## Search over pressure for a target elastic constant C11 of SiO2 (rutile)

Target: an elastic constant C11 of 503.35 GPa for SiO2 (rutile), within 4.00 GPa. Parameter: pressure. Method: PBEsol in VASP. Calculations are available only at the following settings: 0, 4, 8 and 16 GPa.

The first run, at 0 GPa, gives 424.51 GPa. Run 1 was made at an extreme setting. Its result falls short of the target, which leaves the settings on one side as the only candidates. 4 GPa follows and yields 447.15 GPa.

A straight line through the last two runs reaches the target at about 13.9 GPa. The nearest available setting is 16 GPa, which gives 503.56 GPa. This is within the tolerance, and the search ends.